**The strain normal to the plane of CrGeTe3 (R-3) as a function of biaxial strain in the (0001) plane: search for the target value**

At which biaxial strain in the (0001) plane does the strain normal to the plane of CrGeTe3 (R-3) come to 2.277 %, within 0.300 %? This is answered by SevenNet-l3i5+D3(BJ) calculations carried out in SevenNet 0.13.0. Calculations can be carried out only at -2, -1, +1 and +2 %.

A first run is made at −1 %, giving 1.496 %. It is known that a crystal that is stretched in a plane usually gets thinner across it. With the current value too low, −2 % was therefore chosen next, and 2.902 % was obtained. No setting meets the target. The target of 2.277 % lies between the results for the neighbouring settings −2 % and −1 %, but neither result is within the tolerance. The closest is −2 %, with 2.902 %. A straight-line interpolation between the two reaches the target at about −1.6 %.